Which of 9 crystals that contain tellurium has a mean nearest-neighbour distance of 2.5791 Å, within 0.0090 Å? We calculate the mean nearest-neighbour distance for one candidate at a time, using PET-MAD-S 1.6+D3(BJ) in UPET 0.3.1. For each candidate, the mean atomic mass is known in advance. The values are listed here.

| candidate | mean atomic mass (u) |
|---|---|
| MgCdTe2 (I-42d) | 98.0 |
| Zn2BeHg2Te5 (R3m) | 117.9 |
| TeSe (C2) | 103.3 |
| GaIn3Te4 (Pm) | 115.6 |
| In4TeSeS2 (Cm) | 91.2 |
| LiGa2AgTe4 (I-4) | 95.6 |
| ScBiSb2Te3Se3 (Pm) | 111.7 |
| BiSb3Te2Se4 (Cm) | 114.5 |
| Zn2TeS (R3m) | 72.6 |

For crystals that contain tellurium, earlier results show that the mean atomic mass and the mean nearest-neighbour distance mostly rise together. So a higher mean atomic mass points to a larger mean nearest-neighbour distance. I chose candidates with this in mind. First we calculate MgCdTe2. It gives 2.7861 Å. That value is too high. We move to a lower mean atomic mass and take Zn2TeS, whose mean atomic mass is 72.6 u. The result is 2.4043 Å. That value is too low. We move to a higher mean atomic mass and take In4TeSeS2, whose mean atomic mass is 91.2 u. The result is 2.5847 Å. This result is within the tolerance, so the search is over. This is the crystal we wanted.